At which biaxial strain in the (100) plane does the mean nearest-neighbour distance of ZrHfSe4 (C2/m) reach 2.6937 Å, within 0.0006 Å? Calculations with rev-vdW-DF2 in CP2K answer this. Calculations are available only at the following settings: 0, +0.5, +1 and +1.5 %.

The search begins at 0 %, with a result of 2.6863 Å.

The value so far is too low. Since stretching a crystal usually moves its atoms apart, the next run moves to +1 %, which gives 2.6941 Å. With this value inside the tolerance, no further runs are needed.